**The gap between filled and empty levels of tin-doped crystals and the choice of a crystal**

Among 10 tin-doped crystals, we look for one whose gap between filled and empty levels is 0.515 eV, to within 0.080 eV. Each candidate is calculated in turn with HISS, using the unnamed plane-wave code. For each candidate, the distance to the site's neighbours is already known from previous calculations, and the table below gathers them.

| candidate | crystal structure | defect | mean distance to neighbours (Å) |
|---|---|---|---|
| Sc2Se3 | R-3 | Sn-doped, cell of 40 atoms | 2.80 |
| YAlO3 | Pnma | Sn-doped, cell of 40 atoms | 2.13 |
| ZnS | P6_3mc | Sn-doped, cell of 32 atoms | 2.68 |
| TiFe4Si3 | P4/mmm | Sn-doped, cell of 32 atoms | 2.44 |
| BeAg2SiS4 | I-4 | Sn-doped, cell of 40 atoms | 2.37 |
| SiGe9 | I-4 | Sn-doped, cell of 40 atoms | 2.57 |
| CdAg2GeTe4 | I-42m | Sn-doped, cell of 32 atoms | 2.75 |
| ZnGeAs2 | I-42d | Sn-doped, cell of 32 atoms | 2.57 |
| SrAgBiSe3 | P2_1/m | Sn-doped, cell of 24 atoms | 2.88 |
| Pb3O4 | Pbam | Sn-doped, cell of 28 atoms | 2.09 |

Earlier results for tin-doped crystals show that those with a larger distance to the site's neighbours mostly have a smaller gap between filled and empty levels. This guides the choice of the next candidate. For Sn-doped ZnS, the first candidate, the calculation gives a gap between filled and empty levels of 1.994 eV. The result lies above the target. We therefore turn to a crystal with a larger distance to the site's neighbours, namely Sn-doped SrAgBiSe3 (2.88 Å), and obtain 0.443 eV. The result meets the target of 0.515 eV within the tolerance, and this crystal is the one sought.